Task: find the pressure that gives RuMoN (I-4m2) a volume per atom of 11.734 Å³, within 0.030 Å³. The answer comes from PBE calculations done in the unnamed plane-wave code. Runs can only be done at 0, 4, 8 and 12 GPa.

The search starts at 12 GPa. The result is 11.419 Å³. So far the result is too low. It is known that pressure lowers the volume per atom. This points to 8 GPa as the next setting, which gives 11.571 Å³.

By a linear estimate from the last two runs, the target lies at about 3.7 GPa. The next run uses the nearest setting, 4 GPa, and gives 11.739 Å³. This result is close enough to the target, so no further run is needed.